Which of 9 crystals that contain nickel has an elastic constant C12 of 190.8 GPa, within 5.0 GPa? To find out, I calculated the elastic constant C12 for one candidate at a time. I used PBE in Quantum ESPRESSO.

The next table shows one value per candidate. It is the formation energy, taken from earlier calculations.

| candidate | structure | formation energy (eV/atom) |
|---|---|---|
| Na2NiF6 | Fm-3m | -2.10 |
| HfNiGe | half-Heusler | -0.74 |
| InNi | CsCl type | -0.08 |
| NiO | R-3m | -0.60 |
| HfNiSi | half-Heusler | -0.78 |
| TiNiGe | half-Heusler | -0.69 |
| ZrNiGe | half-Heusler | -0.79 |
| MgNi3Si | Pm-3m | 0.02 |
| NiRuSi | half-Heusler | 0.07 |

The choice of candidate follows earlier results. For crystals that contain nickel, the formation energy and the elastic constant C12 mostly rise together. The first crystal to be calculated is Na2NiF6. It gives 18.7 GPa. The result falls short of the target. The next crystal needs a higher formation energy. NiRuSi fits this with 0.07 eV/atom. Its result is 193.8 GPa. This crystal meets the target. No further candidates need to be checked.